Screening crystals of four elements for a target minimum direct gap

Question: which of 15 crystals of four elements has a minimum direct gap of 4.768 eV, within 0.200 eV? The minimum direct gap is calculated for one candidate at a time with HSE06 in VASP 6.6.1. Structures used here had been relaxed beforehand with PBE. For guidance, the table gives the already known mean atomic mass of every candidate.

| candidate | mean atomic mass (u) |
|---|---|
| Sr3Ti2SnO9 (P4/mmm) | 41.4 |
| HfSnPb2O6 (Pmm2) | 80.8 |
| YScInN3 (I4mm) | 48.5 |
| Zr2HfTiS8 (C2/m) | 55.4 |
| La2AsClF2 (P4mm) | 71.0 |
| Al2GaBN4 (P3m1) | 23.8 |
| Al2GaInN4 (P3m1) | 36.8 |
| Al2Ga3SbAs4 (R3m) | 68.5 |
| MgZnCdTe3 (P3m1) | 97.5 |
| Al3Ga3WO12 (R3) | 35.0 |
| Sr2HfTiO6 (Amm2) | 49.8 |
| Ca2ZrTiO6 (P4/mmm) | 31.5 |
| YInSi2O7 (C2) | 33.8 |
| Ba3Zr2SnO9 (P4/mmm) | 57.1 |
| YSc6GaN8 (Pmm2) | 33.8 |

Guided by earlier results for crystals of four elements, where a higher mean atomic mass mostly came with a smaller minimum direct gap, the search picks candidates accordingly.

First up is Al2Ga3SbAs4, at 0.600 eV.

The value is below target. A lower mean atomic mass should help, so Al2GaBN4 (mean atomic mass 23.8 u) was run next and gives 4.641 eV.

Since this crystal fits, the search stops after two runs.